Which thickness of a film with (010) faces brings the density of states near the Fermi level of HfTiN (Cmmm) to 0.969 states/eV per atom? We accept anything within 0.010 states/eV per atom. To find out, we run PBEsol in VASP. Nothing between the listed points is computed. The available settings are 3.7, 7.5, 11.2 and 14.9 Å.

First try: 14.9 Å. That gives 0.759 states/eV per atom. At the extreme setting used first, the computed value is too low. The remaining settings lie on a single side, and 7.5 Å is taken next. It gives 0.934 states/eV per atom. Right direction, too small a step. We push on to 3.7 Å. The result is 0.971 states/eV per atom. That is close enough to the target. The search took three runs.